# Finding the strain along [1-100] under uniaxial stress that gives AlB5N6 (P-62m) a chosen volume per atom

Using LDA in CP2K 2026.2, we search for the strain along [1-100] under uniaxial stress at which the volume per atom of AlB5N6 (P-62m) comes to 9.346 Å³, allowing a deviation of 0.010 Å³. The calculations cover only the settings -1.5, 0, +1.5 and +3 %.

We start the search at 0 %, which gives 9.274 Å³. The value so far is too low. Since stretching a crystal usually gives it more volume, the next run moves to +1.5 %, which gives 9.352 Å³. This meets the target 9.346 Å³ within the tolerance and ends the search after two runs. Interpolation places the setting for exactly 9.346 Å³ at about +1.38 %.